The density of InAlSb2 (P-4m2) depends on the share of Sb replaced by As. We look for the share of Sb replaced by As at which it equals 4.969 g/cm³, within 0.010 g/cm³. All runs use PET-OMAD-S in UPET 0.3.1. Runs are possible only at the settings 0, 25, 50, 75 and 100 %.

We begin at 100 %. The result is 4.766 g/cm³. A first result below the target at the outermost setting leaves only one direction open. The search therefore turns to 50 % and finds 4.941 g/cm³.

The direction is correct. The step was too small, so we try 25 %. This gives 5.009 g/cm³. The settings 25 % and 50 % are neighbours. The target 4.969 g/cm³ lies between their results. Neither result is within the tolerance, however. The closer of the two is 50 %, with 4.941 g/cm³. A straight line between the two results reaches the target at about 40 %.